Finding the pressure that gives Sr2NbBiO6 (I4/m) a chosen density

We want to find the pressure at which Sr2NbBiO6 (I4/m) has a density of 6.49 g/cm³, give or take 0.02 g/cm³. To do so, we run calculations with MACE-MPA-0 in MACE 0.3.16. The calculations can only be carried out at a fixed set of settings, namely 0, 2.5, 5 and 7.5 GPa.

The first run, at 5 GPa, gives 6.44 g/cm³. With the current result too low, physics offers a clear hint: pressure raises the density. Following that hint, the search moves to 7.5 GPa, which gives 6.56 g/cm³. Here the search comes up empty. The results for 5 GPa and 7.5 GPa lie on either side of 6.49 g/cm³, and there is no setting between them to try. Neither is within the tolerance, though 5 GPa is the closer one, with 6.44 g/cm³. Joining the two results with a straight line gives an estimate of about 6.0 GPa.